We are given 9 crystals that contain calcium and wish to find one whose elastic constant C13 lies within 2 GPa of 18 GPa. The elastic constant C13 is computed for a single candidate at a time, with PET-MAD-S 1.6 in UPET.

The table below gives the mean nearest-neighbour distance of each candidate, taken from earlier calculations.

| candidate | mean nearest-neighbour distance (Å) |
|---|---|
| NaCaLaBr6 (P312) | 2.932 |
| Ca2InAgSe4 (I-42m) | 2.676 |
| Ba2CaWSe6 (I4/m) | 2.703 |
| SrCa2F6 (P-3m1) | 2.360 |
| NaCaLaCl6 (P312) | 2.774 |
| Ca4Li2CdAg (R-3m) | 3.260 |
| NaCaLaI6 (P312) | 3.156 |
| Ca3Zr3In2N2 (P-4m2) | 2.489 |
| CaAl4PbSe8 (P422) | 2.512 |

Previous results for crystals that contain calcium suggest that a larger mean nearest-neighbour distance generally accompanies a lower elastic constant C13. The choice of candidate is guided by this.

1. Take NaCaLaI6 first. Its calculated elastic constant C13 is 14 GPa.
2. To bring the value up, we move to NaCaLaBr6, whose mean nearest-neighbour distance of 2.932 Å is smaller. Its result is 18 GPa.

With this result we have found the crystal sought, and the search ends.